Using WC in FLEUR, we determine at which strain along [0001] under uniaxial stress the band gap of InAlN2 (P3m1) comes to 0.43 eV, within 0.02 eV. All structures were first relaxed with PBEsol. Only then were the listed properties calculated, with a different method. Calculations are available only at the following settings: -1.5, 0, +1.5 and +3 %.

At +1.5 %, the starting point, the result is 0.55 eV. The value is above the target. One run alone does not show the direction, so we try +3 % next and obtain 0.43 eV. Since this lies within the tolerance, the search is finished.